To find at which biaxial strain in the (010) plane the density of BiSBr (Pnma) comes to 6.34 g/cm³, within 0.02 g/cm³, we ran calculations with r2SCAN+D4 in VASP. Only the settings -2, -1, 0, +1 and +2 % can be used for the calculations.

Starting at 0 %, the calculation gives 6.42 g/cm³. With the result too high, the choice of the next setting follows from the fact that stretching a crystal usually lowers its density. Running +1 % gives 6.33 g/cm³. This meets the tolerance, and no further runs are needed. An interpolation between the runs gives about +0.89 % as the setting for exactly 6.34 g/cm³.